Exercise: searching crystals that contain mercury for a wanted formation energy

The task is to find, among 12 crystals that contain mercury, a crystal whose formation energy is −0.664 eV/atom. A deviation of 0.030 eV/atom is allowed. The calculations use PET-MAD-S 1.6 in UPET, one crystal after another. The mean atomic mass is known in advance for each crystal. Here are the values.

<table>
<tr><th>candidate</th><th>structure</th><th>mean atomic mass (u)</th></tr>
<tr><td>Hg3Pb2Te4Se</td><td>Imm2</td><td>160.6</td></tr>
<tr><td>Hg3Os4Si3</td><td>C2/m</td><td>144.7</td></tr>
<tr><td>Zn5HgTe4Se2</td><td>P3m1</td><td>99.7</td></tr>
<tr><td>TlHgCl3</td><td>cubic perovskite</td><td>102.3</td></tr>
<tr><td>ZnHgSe2</td><td>P3m1</td><td>106.0</td></tr>
<tr><td>Zr4HgGeC2</td><td>P-6m2</td><td>82.8</td></tr>
<tr><td>MgZn6HgS8</td><td>P3m1</td><td>54.6</td></tr>
<tr><td>HgTe</td><td>zinc blende</td><td>164.1</td></tr>
<tr><td>NaLiHgTe2</td><td>P-4m2</td><td>97.1</td></tr>
<tr><td>Hg3Te2Se</td><td>Imm2</td><td>156.0</td></tr>
<tr><td>CdHgAsCl</td><td>R3m</td><td>105.8</td></tr>
<tr><td>ZnHg3Te2Se2</td><td>Pm</td><td>135.0</td></tr>
</table>

Earlier results for crystals that contain mercury show that those with a higher mean atomic mass mostly have a higher formation energy. We use this to choose the next candidate.

For Hg3Pb2Te4Se, the first candidate, we get −0.275 eV/atom. The value exceeds the target. Next is ZnHg3Te2Se2, with a lower mean atomic mass, namely 135.0 u. The calculation gives −0.318 eV/atom. This is too high. So we pick a crystal with a lower mean atomic mass: Zn5HgTe4Se2, with 99.7 u. It gives −0.573 eV/atom. A linear estimate from the last two results gives a mean atomic mass of about 87.1 u. Among the crystals left, Zr4HgGeC2 is nearest, at 82.8 u. There we get −0.838 eV/atom. The last two results define a straight line. On it, the target falls at a mean atomic mass of about 93.9 u. NaLiHgTe2 comes closest, with 97.1 u, and gives −0.671 eV/atom. The search ends here, since this crystal is the one we looked for.